**Candidates for a target mean nearest-neighbour distance among crystals that contain nickel**

This memo records a search among 11 crystals that contain nickel for a mean nearest-neighbour distance of 2.306 Å within 0.030 Å, calculating one candidate at a time with r2SCAN in VASP 6.6.1.

Each candidate's mean atomic mass is available in advance, as listed:

| candidate | structure | mean atomic mass (u) |
|---|---|---|
| Ni2Ir3RuSi3 | P3m1 | 97.71 |
| Sr2NiSeO6 | I4/m | 40.89 |
| Sc2NiO4 | I4/mmm | 30.37 |
| Co3Ni | Cu3Au type | 58.87 |
| Co2Ni2IrSi10 | R3m | 47.22 |
| Lu2NiIr | Heusler | 150.21 |
| Co4NiCu2Ir | P2/m | 76.72 |
| Hf2CoNi3Si4 | C222 | 70.43 |
| InNiBi | half-Heusler | 127.50 |
| Ni3RuSi4 | Pm | 48.69 |
| ScNiBi | half-Heusler | 104.21 |

Guide for crystals that contain nickel: a higher mean atomic mass mostly means a larger mean nearest-neighbour distance, according to earlier results.

Candidate 1: Co3Ni. Result: 2.473 Å.

To bring the value down, a crystal with a lower mean atomic mass is taken: Sr2NiSeO6, at 40.89 u. Its result is 1.993 Å.

By a linear estimate from the last two results, the target lies at a mean atomic mass near 52.61 u. Ni3RuSi4, at 48.69 u, is the closest remaining candidate and gives 2.305 Å.

The target of 2.306 Å is met by this crystal, and the search stops here.